At which strain along [11-20] under uniaxial stress does LiNbS2 (P6_3/mmc) reach a minimum direct gap of 1.72 eV, within 0.01 eV? Runs with r2SCAN in VASP 6.6.1 answer this. Before this step, each structure was relaxed with PBEsol. Runs are possible only at -3.6, -2.4, -1.2 and 0 %.

Run 1: 0 %, result 1.78 eV. Starting at an end of the range gave a value that was too high. That leaves settings on one side only. The next run uses -1.2 % and gives 1.74 eV.

Still short of the target. Further on, at -3.6 %: 1.70 eV. A straight line through the last two runs reaches the target near -2.4 %. Nearest available setting -2.4 % gives 1.72 eV. The target is met within tolerance after four runs. No further runs.